Tuning the minimum direct gap of ZrTiS4 (P-3m1) by pressure

For ZrTiS4 (P-3m1), we look for the pressure that gives a minimum direct gap of 0.58 eV within 0.01 eV. The minimum direct gap is calculated with r2SCAN+D3(BJ), using the unnamed plane-wave code. Only the following settings can be used in a run: 0, 0.5, 1, 1.5 and 2 GPa.

The first setting tried is 0 GPa, which gives 0.63 eV. The result of the first run, made at the edge of the range of settings, was above the target. This leaves settings on one side only. Of these, 0.5 GPa is run next, with the result 0.58 eV. No further runs are needed, because this value is within the tolerance. In total, the search took two runs.